Search for a band gap target among crystals of space group F-43m

Among 11 crystals of space group F-43m, a crystal is sought whose band gap is 1.503 eV ± 0.060 eV. Candidates are calculated one by one with r2SCAN in VASP. Values of mean atomic mass, already known for all candidates, are as follows.

| candidate | mean atomic mass (u) |
|---|---|
| Ni2AuBi | 131 |
| In2AsP | 84 |
| CsLaTaFeO6 | 60 |
| Al5CuS8 | 32 |
| Li2AgBi | 83 |
| CuAgPdBi | 122 |
| CsRbPdBr6 | 89 |
| HfMnIrGe | 125 |
| CsKInAgBr6 | 87 |
| Hf5SiN8 | 74 |
| CaFePbBiO6 | 61 |

In earlier results for crystals of space group F-43m, the band gap mostly falls as the mean atomic mass rises: a higher mean atomic mass goes with a smaller band gap. The candidates are chosen accordingly.

Starting with HfMnIrGe, the calculated band gap is 0.504 eV.

Since the value lies below the target, Hf5SiN8 is chosen for its lower mean atomic mass of 74 u. It yields 1.476 eV.

The tolerance is met, and this crystal is the one looked for. The search took two runs.